# A search among crystals that contain gallium for a given formation energy

We look among 9 crystals that contain gallium for one with a formation energy of -1.7851 eV/atom, within 0.0700 eV/atom. The formation energy is calculated for one candidate at a time, with PBE in SIESTA 5.4.2. For each candidate, the mean nearest-neighbour distance is known from earlier calculations. The values are as follows.

```
candidate         mean nearest-neighbour distance (Å)
Na6ZnGa2 (R-3m)                                 2.923
GaCuO2 (P3m1)                                   1.934
Ga4Sb3As (P-43m)                                2.611
MgScGaO4 (R3m)                                  2.000
GaCuSe2 (I-42d)                                 2.469
Ga2PCl (Pmn2_1)                                 2.461
Mg3Ga2Pt3 (Pmm2)                                2.708
GaCd6Bi (R-3m)                                  3.016
GaIn5As4P2 (Cm)                                 2.588
```

The choice follows a trend from earlier results for crystals that contain gallium: where the mean nearest-neighbour distance is larger, the formation energy is mostly higher.

For GaCd6Bi, the first candidate, the formation energy is 0.0828 eV/atom. Since the value is too high, we try MgScGaO4. Its mean nearest-neighbour distance of 2.000 Å is smaller. The result is -2.7174 eV/atom. A linear estimate from the last two results points to a mean nearest-neighbour distance near 2.338 Å. The closest remaining candidate is Ga2PCl (2.461 Å). Its result is -0.4456 eV/atom. The search found no matching crystal. Judging by the results and the guiding rule, the wanted mean nearest-neighbour distance lies between 2.000 Å and 2.461 Å. The untried candidates all fall outside these limits. Of the computed crystals, MgScGaO4 came nearest, at -2.7174 eV/atom.